Which biaxial strain in the plane normal to [001] gives GaAs (zinc blende) a band gap of 0.95 eV? We accept results within 0.02 eV. The calculations use the unnamed code with r2SCAN. We can only run the calculation at 0, +0.5, +1, +1.5, +2, +2.5 and +3 %. No other settings are available.

We start at +1 %. The result is 0.80 eV. We are below the target. To find the direction, we also run at +0.5 %. This gives 0.88 eV. The linear estimate from the last two runs is about +0.06 %. The closest setting we can use is 0 %. There the result is 0.96 eV. It is within the tolerance. So three runs were enough to reach the target.